Sought: the share of Co replaced by Ni at which GdCo5 (P6/mmm) has a net spin moment per atom of 2.07 μB, within 0.05 μB. Calculated with r2SCAN in VASP. The crystal structures had been relaxed with PBEsol before these calculations. The settings open to calculation are 0, 40, 60, 80 and 100 %, and no others.

The first run, at 100 %, gives 1.47 μB. The result of the first run, made at an end of the range, is too low. Only settings on one side are left, and 80 % comes next, giving 1.71 μB.

The change was in the right direction but insufficient, so 60 % is next: 1.92 μB. A straight line through the last two runs reaches the target at about 46 %. The nearest available setting, 40 %, gives 2.10 μB. This is within the tolerance. The search is complete after four runs.